We want to find the biaxial strain in the (001) plane that brings the minimum direct gap of K3SbO4 (P-43n) to 4.157 eV, within 0.005 eV. The minimum direct gap is calculated with TPSSh, using VASP 6.6.1. Structural relaxation was done in advance with HSE06, and these calculations start from the relaxed structures. The available settings are limited to -4.5, -3, -1.5 and 0 %, and no runs are possible between or beyond them.

At 0 %, the first calculation gives 4.080 eV.

The starting setting sat at the edge of what is available, and the value it produced is too low. That leaves only settings on one side. Running −3 % next gives 4.157 eV. The value falls within the tolerance of the target, which completes the search in two runs.